Which of 9 crystals of four elements has a minimum direct gap of 2.9 eV, within 0.1 eV? We calculate the minimum direct gap for one candidate at a time, using r2SCANh in the unnamed plane-wave code. The relaxation of the structures was done beforehand, with PBEsol.

The following table lists the mean atomic mass of the candidates, which is already known.

| candidate | structure | mean atomic mass (u) |
|---|---|---|
| SrZrSO2 | P4/mmm | 48.58 |
| Y2TlCuS4 | Cmcm | 71.75 |
| Ca2TiSnO6 | P4/mmm | 34.27 |
| Ba2TiSnO6 | P4/mmm | 53.72 |
| MgBe4Se4S | Imm2 | 40.83 |
| ScGeSbSe4 | I-4m2 | 79.32 |
| Sr2TiSnO6 | P4/mmm | 43.78 |
| Be3CdSeS3 | R3m | 39.32 |
| SrZrTeO2 | P4/mmm | 67.69 |

I used a trend from earlier results for crystals of four elements. In these, a higher mean atomic mass mostly comes with a smaller minimum direct gap. The search begins with Ca2TiSnO6. Its minimum direct gap is 3.8 eV. That value is too high. We move to a higher mean atomic mass and take SrZrSO2, whose mean atomic mass is 48.58 u. The result is 3.6 eV. This is too high. So we pick a crystal with a higher mean atomic mass: Ba2TiSnO6, with 53.72 u. It gives 3.3 eV. The result is above the target. The next candidate should have a higher mean atomic mass. We choose SrZrTeO2, at 67.69 u. It gives 2.9 eV. The value is close enough to 2.9 eV. This crystal is the answer.